The band gap of MgSnO2 (P4mm) was to be brought to 1.75 eV, within 0.04 eV, by choice of the pressure. The runs used r2SCAN+D3(BJ) in GPAW. These calculations used structures relaxed previously with PBE+D3(BJ). Runs were possible only at the following settings: 0, 2, 4 and 6 GPa.

A first run at 6 GPa gave 0.91 eV. With the first run already at the end of the available settings and its result too low, only one side was left to search. The run at 2 GPa followed and gave 1.41 eV. A straight line through the last two runs reached the target at about −0.7 GPa. The nearest setting available, 0 GPa, gave 1.76 eV. This was within the tolerance, and the search ended after three runs.